### Tuning the volume per atom of NiAuSn2 (P-6m2) by biaxial strain in the (0001) plane

Using Quantum ESPRESSO 7.5 with PBE, we searched for the biaxial strain in the (0001) plane that brought the volume per atom of NiAuSn2 (P-6m2) to 19.74 Å³, within a tolerance of 0.03 Å³. Only the settings -3.6, -2.4, -1.2 and 0 % were available for the calculations.

A first calculation was performed at -2.4 % and yielded 19.88 Å³. Because stretching a crystal usually gives it more volume and the last result was too high, the search proceeded to -3.6 %. This run gave 19.72 Å³. The target of 19.74 Å³ was thus met within the tolerance, and no further runs were made.